**The lattice parameter a of AlN (wurtzite) as a function of share of Al replaced by B**

For AlN (wurtzite), the share of Al replaced by B is sought at which the lattice parameter a equals 2.839 Å within a tolerance of 0.040 Å. The lattice parameter a is calculated with PBEsol using VASP. Calculations are available only at 0, 33.3, 66.7, 83.3 and 100 %.

Starting at 33.3 %, the calculation gives 2.944 Å.

This is above the target. As a single run does not show which direction to take, a second run is made at 83.3 %. It gives 2.651 Å.

The last two results, joined by a straight line, point to about 51 %. The nearest available setting is used, at 66.7 %, and gives 2.747 Å.

Between the neighbouring settings 33.3 % and 66.7 % the result passes through 2.839 Å, but neither setting gives a value within the tolerance. The closest result, 2.747 Å, belongs to 66.7 %. A linear estimate places the target at about 51 %.